This memo records a search for the strain along [001] under uniaxial stress at which BN (zinc blende) reaches a minimum direct gap of 10.94 eV, give or take 0.02 eV. All runs use G0W0@PBE in VASP 6.6.1. Structural relaxation was done separately, with PBEsol, before the calculations reported here. For this check, calculations are possible at 0, +1.2, +2.4 and +3.6 % only, and I cannot add intermediate settings.

Starting point: 0 %, with a result of 11.06 eV. The first run was at the end of the setting range, and its value was too high. With only one direction left, I moved to +2.4 %, which gave 10.81 eV. A linear estimate from the last two points puts the target near +1.2 %. I ran the closest setting, +1.2 %, and got 10.93 eV. This is close enough to the target of 10.94 eV, and the search ends after three runs.

The table below lists every run described above, in the order I made them.

```
strain (%)  minimum direct gap (eV)
0                             11.06
2.4                           10.81
1.2                           10.93
```